At which pressure does the volume per atom of Te6H2C7 (P-1) reach 17.8 Å³, within 0.2 Å³? Calculations with rVV10 in the unnamed plane-wave code can answer this. Runs were possible at a fixed set of settings only. These were 0, 1.5, 3 and 4.5 GPa.

At 1.5 GPa, the calculation gives 19.5 Å³.
The current value is too high. Here the physics helps, since pressure lowers the volume per atom. The next setting is therefore 3 GPa. It gives 18.5 Å³.
Draw a straight line through the last two points. It reaches the target near 4.0 GPa. At 4.5 GPa, the nearest option, the result is 17.8 Å³.
The target is reached, and the search ends after three runs.